**Biaxial strain in its plane required for a target minimum direct gap in HfTiS4 (single layer)**

Goal: a minimum direct gap of 1.54 eV for HfTiS4 (single layer), within 0.01 eV, set by biaxial strain in its plane. All runs are HSE06 calculations in VASP. Structural relaxation was done separately, with PBE, before these runs. The available settings are limited to 0, +1, +2 and +3 %. No other values can be run.

Starting at 0 % gives 1.26 eV. The opening run at the end of the available range fell short of the target. With one side excluded, +1 % is tried next. It gives 1.37 eV.

From a straight line through the last two points, the target lies near +2.5 %. At +3 %, the nearest setting, the result is 1.54 eV. That meets the target within the tolerance. The search stops here after three runs.